Objective: identify which of 11 films with (10-10) faces has a surface energy of 2.584 J/m², within 0.080 J/m². The surface energy is calculated for one candidate at a time with LDA in SIESTA. The candidates and their mean nearest-neighbour distance, as obtained in earlier calculations:

| candidate | crystal structure | film | mean nearest-neighbour distance (Å) |
|---|---|---|---|
| TaN(10-10) | NiAs type | 7.6 Å | 2.142 |
| NiSb(10-10) | NiAs type | 6.9 Å | 2.494 |
| In3Ni2(10-10) | P-3m1 | 11.3 Å | 2.549 |
| InP(10-10) | wurtzite | 10.9 Å | 2.501 |
| Pb(10-10) | hcp | 9.0 Å | 3.343 |
| NiS(10-10) | NiAs type | 8.8 Å | 2.281 |
| K2BrCl(10-10) | R-3m | 7.6 Å | 2.942 |
| MgZnSe2(10-10) | P6_3mc | 7.2 Å | 2.427 |
| AlP(10-10) | wurtzite | 13.4 Å | 2.327 |
| TiO(10-10) | P-62m | 7.1 Å | 1.994 |
| CaMgS2(10-10) | R-3m | 5.6 Å | 2.525 |

For films with (10-10) faces, earlier results indicate that mean nearest-neighbour distance and surface energy mostly move in opposite directions: a larger mean nearest-neighbour distance goes with a lower surface energy. This relation is used to select candidates.

Starting with MgZnSe2(10-10), the calculation yields a surface energy of 0.573 J/m². To raise the result, TiO(10-10) is chosen, whose mean nearest-neighbour distance is smaller (1.994 Å). Its value is 2.582 J/m². This crystal meets the criterion, which concludes the search.